Take Si3SnO8 (Pmmm). Which biaxial strain in the (001) plane gives it a mean nearest-neighbour distance of 1.8364 Å, to within 0.0020 Å? We'll find out by running rigid-ion Morse in LAMMPS. Runs are possible at -2, -1, 0, +1 and +2 %. That's the full list.

First run: 0 %. Result: 1.8245 Å. Our value is too low. Because stretching a crystal usually moves its atoms apart, the next step is +2 %. It gives 1.8364 Å. This one is within the tolerance. So we are finished. It took two runs.